At which biaxial strain in the (001) plane does the density of Si9Ge5 (C2) come to 3.344 g/cm³, within 0.006 g/cm³? Calculations with PBE in GPAW 26.7.0 are used to answer this. No runs can be made at settings other than -0.8, 0, +0.8 and +1.6 %.

At 0 %, the first calculation gives 3.379 g/cm³. The last result is too high. Given that stretching a crystal usually lowers its density, the search moves to +1.6 %. This setting yields 3.302 g/cm³. From a straight line through the two latest points, the target lies at about +0.73 %. At +0.8 %, the nearest setting, the result is 3.340 g/cm³. With this result the target of 3.344 g/cm³ is met within the tolerance, after three runs in total.